# A search among crystals that contain gallium for a chosen maximum zone-centre phonon frequency without LO shift

Among 13 crystals that contain gallium, a crystal with a maximum zone-centre phonon frequency without LO shift of 616 cm⁻¹, within 20 cm⁻¹, was sought. Candidates were calculated one after another with PET-OMAD-S in UPET. The mean nearest-neighbour distance of each candidate was already known from earlier calculations and is listed below.

| candidate | structure | mean nearest-neighbour distance (Å) |
|---|---|---|
| GaAuNCl | R3m | 2.3158 |
| Ga2CdS4 | I-4 | 2.3192 |
| Ga2SbAs | R3m | 2.5042 |
| GaCuTeSe | Cc | 2.4386 |
| AlGa2InAs4 | P-4m2 | 2.4832 |
| CaAl2GaAs | P3m1 | 2.6082 |
| LiGaAs | P6_3/mmc | 2.6893 |
| CaZn2Ga2 | P4/nmm | 2.6229 |
| AlGa7As5P3 | Pm | 2.3923 |
| Ga5Sb4N | P4/mmm | 2.5614 |
| Ga5As2PN2 | R3m | 2.1507 |
| GaBN2 | P3m1 | 1.6529 |
| HfGaAu2 | Heusler | 2.8336 |

In selecting candidates, I relied on the trend found earlier for crystals that contain gallium: those with a larger mean nearest-neighbour distance mostly showed a lower maximum zone-centre phonon frequency without LO shift. The search began with AlGa7As5P3, which gave 421 cm⁻¹. To bring the value up, the search moved to a smaller mean nearest-neighbour distance: Ga5As2PN2, with 2.1507 Å, gave 605 cm⁻¹. The search was complete when Ga5As2PN2 gave 605 cm⁻¹, meeting the target of 616 cm⁻¹ after two runs.